For K3TaNb2O9 (Cm), which biaxial strain in the (001) plane brings the volume per atom to 12.774 Å³? We accept a result within 0.020 Å³. Calculations are done with PBEsol, using VASP. The available settings are 0, +1, +2 and +3 %. No other values can be run.

At +3 %, the first run gives 13.272 Å³. We try +1 % next, because the value is too high and stretching a crystal usually gives it more volume. The run gives 12.900 Å³.

A straight line through the last two runs reaches the target at about +0.3 %. The nearest available setting is 0 %. It gives 12.773 Å³. The tolerance is met, and no further run is needed.